I looked for the strain along [010] under uniaxial stress that brings the volume per atom of BiSBr (Pnma) to 25.887 Å³, within 0.004 Å³, using LDA in CP2K. The calculations can only be done at 0, +0.75, +1.5 and +2.25 %. Any answer has to come from that set.

I started at 0 % and got 25.851 Å³. As the value is too low and stretching a crystal usually gives it more volume, the search shifts to +0.75 %. That run gave 25.887 Å³. This one is inside the tolerance, which ends the search.